Selection of crystals of space group I-42d that contain phosphorus by formation energy

The aim is to identify, among 13 crystals of space group I-42d that contain phosphorus, a crystal whose formation energy is −0.29 eV/atom within 0.01 eV/atom. Calculations with LDA in CP2K are performed on one candidate at a time. For each candidate the volume per atom is known from prior calculations, as set out below.

<table>
<tr><th>candidate</th><th>volume per atom (Å³)</th></tr>
<tr><td>Ga2AsP</td><td>20.9</td></tr>
<tr><td>CdGeP2</td><td>21.6</td></tr>
<tr><td>In2AsP</td><td>26.2</td></tr>
<tr><td>ZnGeP2</td><td>19.2</td></tr>
<tr><td>MgSiP2</td><td>20.4</td></tr>
<tr><td>CdSiP2</td><td>20.5</td></tr>
<tr><td>Al2AsP</td><td>21.1</td></tr>
<tr><td>MgGeP2</td><td>21.5</td></tr>
<tr><td>CdSnP2</td><td>24.4</td></tr>
<tr><td>ZnPbP2</td><td>22.6</td></tr>
<tr><td>Ga2SbP</td><td>23.4</td></tr>
<tr><td>ZnSnP2</td><td>21.6</td></tr>
<tr><td>ZnSiP2</td><td>18.3</td></tr>
</table>

For crystals of space group I-42d that contain phosphorus, the volume per atom and the formation energy have been found to rise together in most cases, which informs the selection of the next candidate.

The first candidate is MgSiP2, and its formation energy comes out at −0.41 eV/atom. This result is too low, so a crystal with a larger volume per atom is taken next: CdGeP2, whose volume per atom is 21.6 Å³. It gives −0.09 eV/atom. A straight line through the last two results places the target at a volume per atom of about 20.9 Å³. Among the remaining candidates, Ga2AsP comes nearest, with 20.9 Å³, and gives −0.38 eV/atom. Joining the last two results by a straight line indicates a volume per atom of roughly 21.1 Å³ for the target. The nearest remaining candidate is Al2AsP (21.1 Å³), which gives −0.57 eV/atom. Against the expectation from the rule of thumb, Al2AsP gives a value further from the target. The volume per atom is therefore not the sole factor, and the search proceeds. Since the value falls short of the target, the search turns to a crystal with a larger volume per atom, namely MgGeP2 (21.5 Å³). The result is −0.29 eV/atom. The value lies within the tolerance of the target, and the crystal sought has been identified after five runs.